Aim: find among 13 crystals that contain scandium one whose minimum direct gap is 3.4 eV, within 0.1 eV. Candidates are run one by one with rev-vdW-DF2 in Quantum ESPRESSO.

From earlier work, the formation energy of each candidate is as follows.

| candidate | structure | formation energy (eV/atom) |
|---|---|---|
| Sc2GeSb2S7 | P-3m1 | -1.025 |
| ScSiTe3 | P-31m | -0.677 |
| Sc3SbTe4Se2 | Pm | -1.087 |
| NaScH2F2 | R3m | -1.971 |
| ScAlSe3 | P3m1 | -1.294 |
| Sc3AlB2N6 | Amm2 | -0.824 |
| ScBN2 | Pmm2 | -0.854 |
| ScNbF8 | Amm2 | -3.444 |
| Sc3AlB2N6 | Cm | -1.187 |
| ScSbTe2Se | R3m | -0.784 |
| Sc2Ge2Se2S3 | P3m1 | -1.169 |
| ScB2N3 | P6_3/mcm | -1.036 |
| ScGe2BiTe5 | P3m1 | -0.440 |

Earlier results for crystals that contain scandium show that those with a higher formation energy mostly have a smaller minimum direct gap, which guides the choice here. First up is ScGe2BiTe5, which gives 0.6 eV. That is too low, so a crystal with a lower formation energy is next: NaScH2F2, whose formation energy is -1.971 eV/atom. It gives 3.3 eV. This crystal is the one sought, and the search ends.